Setting the mean nearest-neighbour distance of Mg2TiSn3O10 (Cm) through the biaxial strain in the (001) plane

Goal: the biaxial strain in the (001) plane at which Mg2TiSn3O10 (Cm) has a mean nearest-neighbour distance of 1.9850 Å, within 0.0010 Å. Calculations with rigid-ion Morse in LAMMPS. Only 0, +0.75, +1.5 and +2.25 % are available as settings.

Beginning at 0 %: 1.9649 Å. So far the value is too low. It is known that stretching a crystal usually moves its atoms apart, so the next run uses +0.75 % and gives 1.9716 Å. The last two points, joined by a straight line, give about +2.25 %. Closest available is +2.25 %, giving 1.9850 Å. The target of 1.9850 Å is met within tolerance, so the search stops here.